Searching among crystals that contain sulfur for a given band gap

With HSE06@PBE in GPAW 26.7.0, the band gap of 11 crystals that contain sulfur is calculated in turn to find one within 0.07 eV of 2.11 eV. Relaxation of the structures was done separately, with LDA. The candidates and their known mean atomic mass are as follows:

| candidate | mean atomic mass (u) |
|---|---|
| AgGaS2 (I-42d) | 60 |
| Cs2Hg2Sb2SeS5 (Cm) | 96 |
| Mg3SeS2 (P-3m1) | 36 |
| K2SnAs2S6 (P-3) | 49 |
| Zn4SeS3 (P3m1) | 55 |
| Mg3ZnS4 (P3m1) | 33 |
| Zn5CdHg2S8 (Pm) | 69 |
| Zn2SeS (P-4m2) | 60 |
| Cd2TeS (P-4m2) | 96 |
| Cs2Zn2Sb2SeS5 (Cm) | 73 |
| Na3PS4 (P-42_1c) | 29 |

In earlier results for crystals that contain sulfur, mean atomic mass and band gap mostly move in opposite directions, a higher mean atomic mass coming with lower values of band gap. The next candidate is chosen accordingly.

Calculated first, K2SnAs2S6 gives 2.19 eV.

This is above the target. A candidate with a higher mean atomic mass should help, and AgGaS2 has one, at 60 u. Its result is 2.14 eV.

This crystal is the one looked for, found after two runs.